A target maximum zone-centre phonon frequency without LO shift among crystals that contain arsenic

The question is which of 9 crystals that contain arsenic has a maximum zone-centre phonon frequency without LO shift of 408 cm⁻¹, within 5 cm⁻¹. I calculated the maximum zone-centre phonon frequency without LO shift with GFN1-xTB in tblite, one candidate at a time.

Here is the volume per atom for each candidate, taken from earlier calculations:

| candidate | structure | volume per atom (Å³) |
|---|---|---|
| BAs | P-6m2 | 17.345 |
| Al5As2P3 | Cm | 21.433 |
| Al8AsP7 | Cm | 21.447 |
| Al3AsP2 | Imm2 | 21.419 |
| Al3As2P | Cmc2_1 | 21.493 |
| Ga4SbAs2P | P-42m | 24.806 |
| Ga4SbAs2P3 | Cm | 23.810 |
| Ga5InAs6 | P3m1 | 24.183 |
| Ga2InAs2P | I-4m2 | 24.177 |

Earlier results for crystals that contain arsenic show that a larger volume per atom mostly goes with a lower maximum zone-centre phonon frequency without LO shift, so that's a useful guide for picking the next candidate.

First up: Ga5InAs6, with a maximum zone-centre phonon frequency without LO shift of 257 cm⁻¹. The value falls short, so the search moves to a smaller volume per atom. Al3As2P, with 21.493 Å³, comes out at 405 cm⁻¹. It's within the tolerance, so this is the one. Total: two runs.